How we set the minimum direct gap of WO3 (Cmcm) by changing the strain along [001] under uniaxial stress

We used VASP 6.6.1 with r2SCAN to work out which strain along [001] under uniaxial stress gave WO3 (Cmcm) a minimum direct gap of 1.73 eV, allowing 0.03 eV either way. Only the settings 0, +1.2, +2.4 and +3.6 % are admissible for the calculations.

The first run, at 0 %, gave 1.79 eV.

That first run, at the outermost setting, gave a value that was too high. Nothing lay past it, so we went the other way to +1.2 %, and the result was 1.64 eV. The target, 1.73 eV, fell between the results for 0 % and +1.2 %, two settings right next to each other. Neither result was close enough, so the search stopped there. The best we had was 0 %, at 1.79 eV. Interpolating linearly, we estimated that the target lay at about +0.5 %.